# Identifying a crystal with a target band gap among crystals that contain gallium

We sought, among 11 crystals that contain gallium, a crystal with a band gap of 1.0 eV to within 0.1 eV. Candidates were calculated one after another with rSCAN using GPAW. Structural relaxation had been carried out beforehand using PBEsol. For all candidates, the mean atomic mass is known in advance, as listed below.

```json
[
  {"candidate": "GaInAsN", "structure": "P3m1", "mean atomic mass (u)": 68},
  {"candidate": "AlGaInAs2P", "structure": "Pm", "mean atomic mass (u)": 65},
  {"candidate": "AlGaInAs3", "structure": "Imm2", "mean atomic mass (u)": 73},
  {"candidate": "AlGaCu2Se4", "structure": "I-4", "mean atomic mass (u)": 67},
  {"candidate": "Ga3SbAs3P", "structure": "Pm", "mean atomic mass (u)": 73},
  {"candidate": "AlGaO3", "structure": "R3c", "mean atomic mass (u)": 29},
  {"candidate": "ScGaSb2", "structure": "P3m1", "mean atomic mass (u)": 90},
  {"candidate": "Al2GaP2N", "structure": "I-4m2", "mean atomic mass (u)": 33},
  {"candidate": "Al3Ga3AsP5", "structure": "P3m1", "mean atomic mass (u)": 43},
  {"candidate": "AlGaPN", "structure": "Pmc2_1", "mean atomic mass (u)": 35},
  {"candidate": "AlGaIn2Sb4", "structure": "Pmm2", "mean atomic mass (u)": 102}
]
```

The choice of candidates was guided by earlier results for crystals that contain gallium, in which a higher mean atomic mass mostly goes with a smaller band gap. The calculation for AlGaIn2Sb4, taken first, gives 0.5 eV. Since the result is too low, AlGaInAs3, whose mean atomic mass is lower at 73 u, was calculated next, giving 1.0 eV. This agrees with the target of 1.0 eV within the tolerance, so this crystal is the one sought, identified after two runs.